Using Quantum ESPRESSO with PBEsol, I looked for the biaxial strain in the (10-10) plane at which the density of LaAlO3 (R-3c) came to 6.444 g/cm³, allowing a deviation of 0.020 g/cm³. The set of settings open to calculation was -1, 0, +1 and +2 %, and nothing else.

The starting point was +2 %, and the run there gave 6.397 g/cm³. The result so far was too low, and stretching a crystal usually lowers its density. That pointed to 0 % as the next setting, which gave 6.560 g/cm³.

Drawing a straight line through the last two results put the target at roughly +1.4 %, so I ran the closest available setting, +1 %. It gave 6.489 g/cm³. No setting hit the target. The results for +1 % and +2 %, which are neighbours among the available settings, bracketed 6.444 g/cm³, but neither was within the tolerance. The closest was +1 % at 6.489 g/cm³, and a straight line between the two results reaches the target at about +1.5 %.